From a set of 9 crystals that contain indium, a crystal with a maximum zone-centre phonon frequency without LO shift of 340 cm⁻¹ (tolerance 10 cm⁻¹) is sought. The calculations are carried out with SevenNet-0 in SevenNet 0.13.0, for one candidate at a time. The bulk modulus of each candidate is known from earlier calculations and is listed below.

| candidate | bulk modulus (GPa) |
|---|---|
| CsInPb2F6 (R3) | 17 |
| ScInCu2O4 (P-3m1) | 129 |
| AlInO3 (R-3) | 175 |
| GaIn2As2P (Imm2) | 52 |
| Sc3GaInN5 (R3m) | 188 |
| GaIn4Bi3As2 (I-4m2) | 37 |
| GaInAsN (P3m1) | 65 |
| GaIn2P3 (Cc) | 62 |
| Lu3InO6 (Pm) | 145 |

In earlier results for crystals that contain indium, those with a higher bulk modulus have, for the most part, a higher maximum zone-centre phonon frequency without LO shift. The selection of candidates takes this into account.

For the first candidate, ScInCu2O4, the calculation yields 701 cm⁻¹.

That is too high, so the next candidate has a lower bulk modulus: CsInPb2F6, at 17 GPa. It gives 334 cm⁻¹.

This lies within the tolerance around the target of 340 cm⁻¹, so this crystal is the one sought. The search required two runs.